Finding a target elastic constant C44 among crystals of space group P6/mmm

The task: among 10 crystals of space group P6/mmm, find a crystal with an elastic constant C44 of 287.64 GPa, within 2.00 GPa. MACE with MACE-MPA-0 calculates one candidate after another. We know the formation energy of each candidate from earlier calculations, and the table shows these values.

| candidate | formation energy (eV/atom) |
|---|---|
| GaCo3Ge2 | -0.272 |
| EuYAl6Ru4 | -0.518 |
| NdMn6Si6 | -0.412 |
| ZrNi6Si6 | -0.578 |
| GaIr3Ge2 | -0.200 |
| NbIr6Ge6 | -0.111 |
| TaB2 | -0.673 |
| LaAl3Ag2 | -0.381 |
| In2Ni3Sb | -0.168 |
| GaRh3Ge2 | -0.452 |

Earlier results for crystals of space group P6/mmm show that those with a higher formation energy mostly have a lower elastic constant C44, and this guides the choice of the next candidate. The first candidate, GaIr3Ge2, gives 48.19 GPa. The result lies below the target. We therefore turn to TaB2, whose formation energy of -0.673 eV/atom is lower, and obtain 287.42 GPa. The crystal thus fulfils the condition, and the search ends after two runs.